**Dependence of the volume per atom of In2AsP (R3m) on share of P replaced by Sb, with a search for a set value**

The aim is to find the share of P replaced by Sb that brings the volume per atom of In2AsP (R3m) to 29.0 Å³ within 0.2 Å³, using PET-OMAD-S calculations performed in UPET 0.3.1. The available runs are restricted to the settings 0, 25, 50, 75 and 100 %.

At 75 %, the first run yields 30.2 Å³.

As the value is too high and its dependence on the setting is not yet known, the next run is placed at 100 %. It gives 31.4 Å³.

The last two results, joined by a straight line, reach the target at roughly 50 %. At 50 %, the nearest available setting, the result is 29.0 Å³.

This meets the target within the tolerance, and the search is concluded.